### Finding the thickness of a hydrogen-capped film with (11-20) faces that gives Si3Ge (R3m) a chosen electron affinity

This section describes a search for the thickness of a hydrogen-capped film with (11-20) faces that brings the electron affinity of Si3Ge (R3m) to 3.4 eV, within a tolerance of 0.1 eV. All runs used PBEsol in GPAW 26.7.0. The setting can take only the values 3.9, 5.8, 7.8 and 9.7 Å, and no other values were available for the calculations.

A first run at 7.8 Å gives 3.6 eV. The value is above the target. Since one run alone cannot tell us which way to go, we tried 9.7 Å next and obtained 3.7 eV. The last step took the value further from the target. Going the other way, to 5.8 Å, gives 3.4 eV. This is within the tolerance of the target, and the search ends here.